This search asks which biaxial strain in the (0001) plane gives Ru3Mo (P6_3/mmc) a density of states near the Fermi level of 0.946 states/eV per atom, with a tolerance of 0.004 states/eV per atom. The answer comes from a series of calculations with PBE in the unnamed plane-wave code. Only -1.5, 0, +1.5 and +3 % are available as settings for the runs, and any answer must be chosen from among them.

A first run at 0 % gives us 0.966 states/eV per atom. This is too high, but from a single run we cannot yet tell which way to go, so we make a second run at +3 %. It gives 1.030 states/eV per atom. Using a straight line through the last two points, we estimate that the target lies at about -0.9 %. The run at -1.5 %, the nearest available setting, yields 0.946 states/eV per atom. That is close enough to 0.946 states/eV per atom, so the answer is -1.5 %, where the value is 0.946 states/eV per atom. Altogether we needed three runs.